## Tuning the density of TiSiC2 (P3m1) by biaxial strain in the (0001) plane

I want the biaxial strain in the (0001) plane at which the density of TiSiC2 (P3m1) reaches 3.43 g/cm³, within 0.01 g/cm³. I calculate it with MACE-MPA-0+D3(BJ) in MACE. I can only run the calculation at 0, +1, +2 and +3 %.

I begin with +2 % and get 3.48 g/cm³.

Current result: too high. Because stretching a crystal usually lowers its density, the next setting is +3 %. It gives 3.43 g/cm³.

That meets the target of 3.43 g/cm³, and I end the search.